For Sr2WO4 (I4/mmm), we looked for the biaxial strain in the (100) plane at which the density was 7.000 g/cm³, give or take 0.010 g/cm³. We ran r2SCAN in VASP at one setting after another. We could only run calculations at 0, +1, +2 and +3 %, so we limited the search to these settings.

At 0 %, the first calculation gave 7.080 g/cm³. At this point the value was too high. We knew that stretching a crystal usually lowers its density, so we chose +1 % as the next setting, on the side that this pointed to. It gave 7.002 g/cm³. This result was within the tolerance. At +1 %, the value was 7.002 g/cm³, close enough to 7.000 g/cm³, after two runs.